Share of C replaced by P and the lattice parameter a of GeC (zinc blende)

Calculations with MACE-MPA-0 in MACE are used to find the share of C replaced by P at which GeC (zinc blende) attains a lattice parameter a of 4.83 Å, to within 0.01 Å. Runs can be carried out at 0, 6.25, 12.5 and 25 %, and at no other setting.

A first calculation at 12.5 % yields 4.73 Å. This value is too low, and a single run does not show which direction to take, so a second run is made at 6.25 %. It gives 4.67 Å. By a linear estimate through the last two points, the target lies at about 22.9 %. The next run therefore uses 25 % and gives 4.83 Å. The result therefore matches the target of 4.83 Å within the tolerance, and no further runs are needed.